Locating a given formation energy among crystals that contain cadmium

The aim is to identify, among 12 crystals that contain cadmium, a crystal whose formation energy is −0.57 eV/atom to within 0.02 eV/atom. Candidates are calculated one after another with PBEsol using GPAW.

For every candidate, the mean atomic mass is available in advance, as shown here.

| candidate | structure | mean atomic mass (u) |
|---|---|---|
| LiLaCdP2 | Pmmm | 64 |
| Cd6TeS5 | P3m1 | 80 |
| Cd5PbS6 | P3m1 | 80 |
| LiAlCd2Te4 | I-42m | 96 |
| Zn2Cd2TeSe2S | R3m | 84 |
| ScZnCdCuS4 | I-4 | 52 |
| CdCu4HgSi2Se8 | Pm | 78 |
| Cd2Hg2TeS3 | P3m1 | 106 |
| Zn2Cd2Te2SeS | Amm2 | 90 |
| CdPbSe2 | Pmn2_1 | 119 |
| Mg3Cd3Te5Se | Cm | 94 |
| Zn8Cd2TeSeS8 | Pm | 61 |

In earlier results for crystals that contain cadmium, the formation energy was mostly higher when the mean atomic mass was higher. This tendency is used to select among the candidates.

Zn2Cd2Te2SeS is taken first. Its formation energy comes out as −0.49 eV/atom.

To bring the result down, a crystal with a lower mean atomic mass is chosen, namely Cd6TeS5 at 80 u, and it yields −0.57 eV/atom.

The search therefore ends with this crystal, having required two runs in total.